This entry records a search for the thickness of a film with (11-20) faces at which Nb2CN (R-3m) attains a work function of 3.78 eV to within 0.01 eV, using PBEsol in SIESTA. Calculations for this entry are available only at 4.7, 6.3, 7.8 and 9.4 Å.

The first run, at 7.8 Å, gives 3.54 eV. Since the result is too low and one run cannot indicate the direction, 4.7 Å is tried next, with the result 3.78 eV. With this the result falls inside the tolerance, so no further runs are needed.